# Adjusting strain along [010] under uniaxial stress to set the transverse strain of SiC (Imm2)

Target: transverse strain of SiC (Imm2) equal to -0.353 %, tolerance 0.040 %. Variable: strain along [010] under uniaxial stress. Method: PBEsol. Program: Quantum ESPRESSO. Runs are available only at the following settings: -1.5, -0.75, +0.75 and +1.5 %.

The initial calculation at +0.75 % yields -0.173 %.
The current result is too high. It is known that a crystal that is stretched in one direction usually shrinks across it. Accordingly, +1.5 % is chosen next. Result: -0.344 %.
The result agrees with the target of -0.353 % within the tolerance. The search is complete after two runs.